Calculations with PBE in VASP 6.6.1 serve to find the biaxial strain in the (001) plane that brings the minimum optical phonon frequency of AlNi (CsCl type) to 294.99 cm⁻¹, to within 0.60 cm⁻¹. Calculations are available only at -1.5, -0.75, +0.75 and +1.5 %, so the answer must be chosen from these settings.

The search begins at +0.75 % with a value of 285.53 cm⁻¹. The value is too low so far, and the direction of change is not yet known, so -0.75 % is tried next. The result is 293.43 cm⁻¹.

Still short of the target, the search continues in the same direction at -1.5 %, which yields 295.03 cm⁻¹. The target of 294.99 cm⁻¹ is thereby reached within the tolerance, after three runs in total. Interpolation between the runs puts the exact value of 294.99 cm⁻¹ at about -1.481 %.